You wanted to know at which thickness of a film with (110) faces InAs (zinc blende) has a minimum direct gap of 0.669 eV, to within 0.050 eV. I ran PBE+D4 in CP2K 2026.2 at several settings to find out. These calculations start from structures that had already been relaxed with PBEsol. Runs are possible at 4.3, 6.5, 8.6 and 10.8 Å and at no setting in between.

At 8.6 Å, the first result was 0.877 eV.

Too high, but with only one run I couldn't tell which way to move. A second run at 4.3 Å gave 1.603 eV.

On the other side, at 10.8 Å, the result was 0.672 eV, after the last step had gone the wrong way.

That was close enough, so the search ended after three runs.